The question is at which biaxial strain in the (0001) plane the strain normal to the plane of Se (P3_221) reaches -0.462 %. A tolerance of 0.050 % is allowed. Calculations with r2SCAN+rVV10 in VASP answer it. We can run the calculation at -1, -0.5, +0.5 and +1 %, and at no other setting.

The search begins at -0.5 %. This gives 0.239 %. The value so far is too high. We know that a crystal that is stretched in a plane usually gets thinner across it. The next setting is therefore +0.5 %. It gives -0.253 %. The linear estimate from the last two runs is about +0.92 %. We run the nearest setting, +1 %. The result is -0.477 %. That lies within the tolerance. The search took three runs.